The effective electron mass across crystals of space group P3m1 and the crystal closest to a target

Target: an effective electron mass of 0.178 mₑ, with a tolerance of 0.010 mₑ, from a pool of 13 crystals of space group P3m1. We calculate candidates one by one with PBEsol in VASP 6.6.1. The table shows the minimum direct gap of every candidate, taken from earlier calculations.

| candidate | minimum direct gap (eV) |
|---|---|
| HfSiSn2O8 | 2.846 |
| Be3Cd3SeS5 | 1.613 |
| ZnCd3TeSe3 | 0.480 |
| Sc5BN6 | 2.042 |
| GaAl3N4 | 3.285 |
| Zn2BeSe2S | 1.877 |
| Cd4Te3Se | 0.322 |
| YGaBN3 | 1.749 |
| MgHg2PbS4 | 0.450 |
| MgBeCd2Te4 | 1.218 |
| Al7BN8 | 4.041 |
| YAlO3 | 3.051 |
| Ca2Mg4Bi3As | 0.467 |

We can use what is known for crystals of space group P3m1. In earlier results, those with a larger minimum direct gap mostly had a larger effective electron mass, so that is how we pick.

The first calculation, for Ca2Mg4Bi3As, gives an effective electron mass of 0.060 mₑ. Below the target, so a larger minimum direct gap is next: MgBeCd2Te4 with 1.218 eV. Result: 0.118 mₑ. Fit a straight line to the last two results and the target falls at a minimum direct gap of roughly 1.995 eV. We take Sc5BN6, with 2.042 eV, and get 0.406 mₑ. A linear estimate through the last two points suggests a minimum direct gap near 1.390 eV. Be3Cd3SeS5, with 1.613 eV, is the nearest candidate left, and it gives 0.225 mₑ. So here is where the search ends. Going by the results so far and the rule we searched with, the crystal we want should have a minimum direct gap between 1.218 eV and 1.613 eV. None of the untried candidates falls in that window. The closest we got was Be3Cd3SeS5, at 0.225 mₑ.